This entry searches 8 crystals that contain magnesium for a degree of spin polarisation near the Fermi level of 49 %. A deviation of 2 % is accepted. Each candidate is calculated in turn with PBE in SIESTA. Before these calculations, all structures were relaxed with PBEsol.

The candidates and their known mean atomic masses are listed below.

```json
[
  {"candidate": "MgCuO2", "structure": "Pmn2_1", "mean atomic mass (u)": 29.96},
  {"candidate": "Li2MgMnPd4", "structure": "R-3m", "mean atomic mass (u)": 64.85},
  {"candidate": "MgCuF4", "structure": "Cmmm", "mean atomic mass (u)": 27.31},
  {"candidate": "MgCoPb2O4", "structure": "P4/mmm", "mean atomic mass (u)": 70.20},
  {"candidate": "MgMnGe", "structure": "P4/nmm", "mean atomic mass (u)": 50.62},
  {"candidate": "MgTi2", "structure": "P6_3/mmc", "mean atomic mass (u)": 40.01},
  {"candidate": "MgFeGe", "structure": "P-62m", "mean atomic mass (u)": 50.93},
  {"candidate": "LaMg2Mn", "structure": "P4/mmm", "mean atomic mass (u)": 60.61}
]
```

Earlier results for crystals that contain magnesium show a trend. Those with a higher mean atomic mass mostly have a lower degree of spin polarisation near the Fermi level. This guides the choice of candidate.

First, MgMnGe is calculated. It gives 27 %.

The value is too low. The search moves to a lower mean atomic mass. For MgTi2, with 40.01 u, the result is 15 %.

The step to MgTi2 went the wrong way. The rule of thumb does not always hold. The mean atomic mass is one factor among others. A result that is too low calls for a lower mean atomic mass. The candidate MgCuF4 has 27.31 u. It yields 100 %.

The linear estimate from the last two results is a mean atomic mass of roughly 34.93 u. MgCuO2, with 29.96 u, is the closest of those left, and its result is 50 %.

This is the crystal sought. The search stops after four runs.